Search over pressure for Ag (fcc). Goal: Fermi velocity 14.430 ×10⁵ m/s ± 0.030 ×10⁵ m/s. Each run uses PBE+D3(BJ) in VASP. The available settings are limited to 0, 5, 10, 15 and 20 GPa.

At 15 GPa the result is 14.714 ×10⁵ m/s. This is above the target. To find which way to go, a second run follows at 10 GPa. It gives 14.574 ×10⁵ m/s. From a straight line through the two latest results, the target is expected near 4.9 GPa. At 5 GPa, the nearest setting available, the result is 14.414 ×10⁵ m/s. This meets the target of 14.430 ×10⁵ m/s within tolerance, so no further runs are needed.